# Crystals that contain scandium: finding a crystal by its shear modulus

The question: which of 13 crystals that contain scandium has a shear modulus of 77.13 GPa, within 3.00 GPa? The shear modulus is calculated with MACE-MPA-0+D3(BJ) in MACE, for one candidate at a time. We start from known values. Earlier calculations give the volume per atom listed here for each candidate.

```
candidate,volume per atom (Å³)
LaSc2N3 (P-3m1),13.2
LuScTa2O8 (P2),12.1
Y2ScInN4 (R3m),13.2
Sc2AlGa2N5 (C2/m),10.0
Sc2TaNbO8 (P2),11.8
Sc2Al2InN5 (R3m),10.3
Ca2ScNbO6 (Pmm2),13.5
ScGa2InO6 (P-3m1),11.5
YSc3GaN5 (R3m),11.4
YScCO (P6_3mc),15.3
Y2Sc3GaN6 (Cm),12.1
ScGa3O6 (R3),10.3
YScHf2O7 (C2),15.2
```

For crystals that contain scandium, earlier results link volume per atom and shear modulus. Where the volume per atom is larger, the shear modulus is mostly lower. That steers the search.

YScCO comes first. Its shear modulus is 53.52 GPa. A smaller volume per atom should bring the value up. So we try Ca2ScNbO6, at 13.5 Å³. The result is 48.12 GPa. So Ca2ScNbO6 moved us away from the target. The rule of thumb fails here, and the volume per atom is not the whole story. The search goes on. A smaller volume per atom should bring the value up. So we try LuScTa2O8, at 12.1 Å³. The result is 62.31 GPa. That is too low. So we pick a crystal with a smaller volume per atom: YSc3GaN5, whose volume per atom is 11.4 Å³. It gives 126.32 GPa. A straight line through the last two results puts the target at a volume per atom of about 11.9 Å³. Of the candidates left, Sc2TaNbO8 comes nearest, at 11.8 Å³, and it gave 66.78 GPa. Drawing a straight line through the last two results suggests a volume per atom of about 11.7 Å³. Next is ScGa2InO6, which comes nearest with 11.5 Å³. It returns 75.86 GPa. This crystal meets the target of 77.13 GPa. The search is complete.